### Selecting from crystals of space group R3m that contain sulfur by maximum zone-centre phonon frequency without LO shift

The task is to find, among 11 crystals of space group R3m that contain sulfur, a crystal whose maximum zone-centre phonon frequency without LO shift is 359.0 cm⁻¹ to within 5.0 cm⁻¹. Candidates are computed one by one with PET-OMat-S in UPET 0.3.1.

For each candidate the mean atomic mass is known in advance, as shown in the following table.

| candidate | mean atomic mass (u) |
|---|---|
| AlAuSeS | 83.7 |
| Mg4Cd4Se3S5 | 59.0 |
| MgHg3SeS3 | 100.2 |
| Zn2Pb3Se2S3 | 100.6 |
| ZnCuTeS | 72.1 |
| Hg5TeSe2S2 | 135.3 |
| Mg5Zn3Se7S | 56.4 |
| Cd2Pb3Se2S3 | 110.1 |
| Hg2Pb3Se2S3 | 127.7 |
| CuSbS2 | 62.4 |
| Zn3Cd5Se7S | 83.9 |

Among crystals of space group R3m that contain sulfur, a higher mean atomic mass has mostly gone together with a lower maximum zone-centre phonon frequency without LO shift in earlier results, and we use this to choose.

For the first candidate, Hg5TeSe2S2, the calculation gives 238.8 cm⁻¹.

That is too low, so next we take a crystal with a lower mean atomic mass: ZnCuTeS, whose mean atomic mass is 72.1 u. It gives 316.5 cm⁻¹.

The result lies below the target. We therefore move to Mg4Cd4Se3S5, with a lower mean atomic mass of 59.0 u, and obtain 362.8 cm⁻¹.

The search is therefore over: this crystal meets the requirement.